CoNi7 (Fm-3m): finding the biaxial strain in the (001) plane for a given mean nearest-neighbour distance

Problem: at which biaxial strain in the (001) plane does the mean nearest-neighbour distance of CoNi7 (Fm-3m) reach 2.4910 Å, to within 0.0020 Å? This is answered by calculations with MACE-MPA-0 in MACE 0.3.16. Calculations can only be run at the following settings: -1.5, -1, -0.5 and 0 %.

At -1.5 % the result is 2.4541 Å.
At present the value is too low. It is known that stretching a crystal usually moves its atoms apart, so the search moves to -0.5 %. This gives 2.4790 Å.
A straight line through the last two runs reaches the target at about -0.02 %. The nearest available setting is 0 %, which gives 2.4915 Å.
This is within the tolerance of the target, so the search ends here.